The density of HfSiC2 (R3m) is to be brought to 7.3 g/cm³, within 0.2 g/cm³, by choosing the share of Hf replaced by Ti. Each run is a PET-MAD-S 1.6+D3(BJ) calculation in UPET. The available settings are 0, 33.3, 66.7 and 100 %. Runs cannot be performed anywhere else.

Starting at 66.7 %, the calculation gives 5.0 g/cm³. Since the result falls short of the target and one run gives no direction, we next try 0 % and obtain 7.4 g/cm³.

This is within the tolerance of the target, so the search ends here. Interpolation between the runs puts the exact value of 7.3 g/cm³ at about 2.8 %.